Among 15 crystals that contain indium, which one reaches a band gap of 1.88 eV, within 0.10 eV? We calculate the band gap with G0W0@PBE in VASP, candidate by candidate. The atomic positions and cells had already been relaxed with PBEsol.

The mean atomic mass is available for all candidates:

| candidate | structure | mean atomic mass (u) |
|---|---|---|
| GaInBN3 | Cm | 39.6 |
| AlGaIn2P4 | P-42m | 56.3 |
| Al2In2SbP3 | Amm2 | 62.3 |
| Sc2AlInN4 | P4/mmm | 36.0 |
| GaIn3P4 | P-43m | 67.3 |
| Al2GaInN4 | P-42m | 36.8 |
| AlGaIn2P4 | P-4m2 | 56.3 |
| YInN2 | P3m1 | 57.9 |
| Ga3InO6 | Cm | 42.0 |
| Al2In2AsP3 | Pm | 56.4 |
| GaInTe5 | I-4 | 117.5 |
| Al2GaInSb2As2 | Fmm2 | 79.0 |
| In3AsP2 | I-4m2 | 80.2 |
| AlGa2InAs2P2 | Pm | 61.6 |
| Al2GaInO6 | P-3m1 | 33.5 |

Among crystals that contain indium, a higher mean atomic mass mostly goes with a smaller band gap. Earlier results show this. It guides which candidate to try next. The first candidate is Al2GaInSb2As2. Its band gap comes out as 0.83 eV. Too low. The next choice is YInN2, whose mean atomic mass is lower, at 57.9 u. Its result is 1.07 eV. Below the target, so we move to a lower mean atomic mass. Ga3InO6 (42.0 u) yields 3.57 eV. The result is too high. Al2In2AsP3 has a higher mean atomic mass, namely 56.4 u. It comes out at 1.57 eV. The last result is too low. So the next candidate has a lower mean atomic mass: AlGaIn2P4 (P-42m), at 56.3 u. It gives 1.91 eV. This is the crystal we wanted. No further candidates are needed.